Goal: a volume per atom of 13.159 Å³ (within 0.020 Å³) for Ta3VN4O4 (Cm), to be reached by adjusting the strain along [010] under uniaxial stress. All runs used SevenNet-l3i5+D3(BJ) in SevenNet. The runs were limited to -3, -1.5, 0, +1.5 and +3 %. No other settings were possible.

First run at 0 %: 13.259 Å³.

Result too high. Because stretching a crystal usually gives it more volume, the search moved to -1.5 %, which returned 13.170 Å³.

The search ended here, since the result was inside the tolerance. Total: two runs.